Calculations with PBE0 in VASP 6.6.1 were run for ScInN2 (P3m1) to find the biaxial strain in the (0001) plane giving a minimum direct gap of 3.142 eV, within 0.004 eV. All structures used here had first been relaxed with PBEsol. Calculations were possible only at -1, 0, +1 and +2 %, so the search was restricted to these settings.

The first run, at -1 %, gave 3.228 eV.
The opening run sat at one end of the range of settings, and its result was too high. That left settings on one side only, and the run at +1 % that followed gave 3.173 eV.
Drawing a straight line through the last two results gave about +2.1 % for the target. The run at +2 %, the nearest possible setting, gave 3.140 eV.
That result was close enough to 3.142 eV, so the search stopped after three runs.

Each run described above appears in the table that follows, in the order in which it was carried out.

| strain (%) | minimum direct gap (eV) |
|---|---|
| -1 | 3.228 |
| 1 | 3.173 |
| 2 | 3.140 |